Candidates: 14 crystals of space group Pmm2. Wanted: a formation energy of -0.41 eV/atom, allowing 0.04 eV/atom. Each is calculated in turn with LDA in VASP 6.6.1.

Mean nearest-neighbour distance for each candidate, from earlier calculations:

```
candidate,mean nearest-neighbour distance (Å)
LiLaSn2O6,2.07
In3Sb,3.11
NiPtMo2,2.65
Ag5PdSn2,2.82
TaNbSiC,2.33
RbTiSeS,2.54
La2ScTa,3.11
NbReWSnS8,2.43
HfTiTa2Si4,2.66
HfMoSi2,2.62
AlGaIn2Sb3As,2.61
NbAgIrMo,2.76
MgAg4Pt4Pb3,2.79
ZrTi3Si4,2.58
```

Within crystals of space group Pmm2, earlier results suggest that a larger mean nearest-neighbour distance mostly means a higher formation energy. Candidates picked with that in mind. Run 1: RbTiSeS, with a formation energy of -1.06 eV/atom. Result below target. Next candidate MgAg4Pt4Pb3, whose mean nearest-neighbour distance of 2.79 Å is larger. It gives -0.07 eV/atom. From a linear estimate the target should lie at a mean nearest-neighbour distance of about 2.70 Å. The nearest candidate still untried is HfTiTa2Si4, at 2.66 Å, which gives -0.41 eV/atom. This is the crystal sought (target -0.41 eV/atom). Search stopped after three runs.